V3Al2N (P4_132): volume per atom as a function of biaxial strain in the (001) plane

Calculations with r2SCAN, performed in VASP 6.6.1, were used to establish at which biaxial strain in the (001) plane the volume per atom of V3Al2N (P4_132) came to 12.25 Å³ within a tolerance of 0.02 Å³. The calculations were restricted to 0, +1, +2 and +3 %, and no other settings were available.

The search began at 0 %, where the result was 11.94 Å³. The current value was too low, and because stretching a crystal usually gives it more volume, the search turned to the side this implied. At +2 % the result was 12.26 Å³. This met the target of 12.25 Å³ within the tolerance, and no further runs were made. Interpolation between the runs indicated that exactly 12.25 Å³ would be reached at about +1.94 %.